Here we have 13 films with (10-10) faces, and we want the one whose ionisation energy is 6.80 eV, give or take 0.10 eV. The ionisation energy of each candidate gets calculated with HSE06@PBE in GPAW, one after the other. One thing to keep in mind is that the structures were relaxed beforehand with a different method, PBEsol. So we start from what earlier calculations give for the band gap of each candidate:

```
candidate       crystal structure              film  band gap (eV)
SiGe3(10-10)               P6_3mc  10.3 Å, H-capped            1.4
GaInS3(10-10)                 R32             3.7 Å            3.0
BaNaP(10-10)                P-62m            13.6 Å            1.2
AlN(10-10)               wurtzite            16.2 Å            4.0
AlSb(10-10)              wurtzite            15.1 Å            1.5
ZnS(10-10)               wurtzite            16.4 Å            3.5
CdHgS2(10-10)              P6_3mc            10.8 Å            1.5
AlInO3(10-10)            P6_3/mmc             5.6 Å            3.2
CdSe(10-10)              wurtzite            14.9 Å            1.8
GaN(10-10)               wurtzite             5.5 Å            3.1
Ga3As2P(10-10)             P6_3mc             3.4 Å            2.6
CdS(10-10)              NiAs type             9.9 Å            1.4
AgCl(10-10)              wurtzite            10.9 Å            2.8
```

Because earlier results for films with (10-10) faces show a larger band gap mostly paired with a higher ionisation energy, the band gap guides which candidate to try.

Starting with CdSe(10-10), we get an ionisation energy of 6.21 eV. The result lies below the target. The next candidate therefore has a larger band gap, namely Ga3As2P(10-10) at 2.6 eV, and gives 5.72 eV. Here the rule of thumb fails, since Ga3As2P(10-10) ends up further from the target, so something besides the band gap plays a part. Since the value falls short of the target, a crystal with a larger band gap is chosen next. This is ZnS(10-10), at 3.5 eV, which gives 6.79 eV. So the search is over, since this crystal is the one being looked for.